An interlayer binding energy of 0.1779 J/m², within 0.0050 J/m², is the target of this search among 9 sheets that contain indium. For each candidate, the interlayer binding energy is obtained from a separate PBE+D3(BJ) calculation in Quantum ESPRESSO. The layer spacing of each candidate, known from earlier calculations, is listed below.

```
candidate	form	layer spacing (Å)
In2SeS	parallel, S over a hollow	8.200
InS	turned 180°, S over S	8.806
InTe	parallel, Te over Te	9.645
InPN2	turned 180°, N over a hollow	7.217
GaInSeS	parallel, Se over S	8.720
GaInS2	turned 180°, S over In	7.949
GaInSe2	turned 180°, Se over Ga	8.201
InSe	turned 180°, Se over In	8.396
GaInO2	parallel, O over O	7.405
```

In earlier results for sheets that contain indium, the interlayer binding energy is mostly lower when the layer spacing is larger. The selection of candidates is based on this.

For GaInO2, the first candidate, the calculated interlayer binding energy is 0.2100 J/m². This result is above the target, so a crystal with a larger layer spacing is taken next: GaInS2, whose layer spacing is 7.949 Å. It gives 0.2850 J/m². The result for GaInS2 moved away from the target, contrary to the rule of thumb, which shows that the layer spacing is not the only factor. The search is continued. A larger layer spacing is sought in the next candidate because the last result lies above the target. This leads to InS, with 8.806 Å, which gives 0.1800 J/m². With this result inside the tolerance, the crystal is identified as the one sought, after three runs.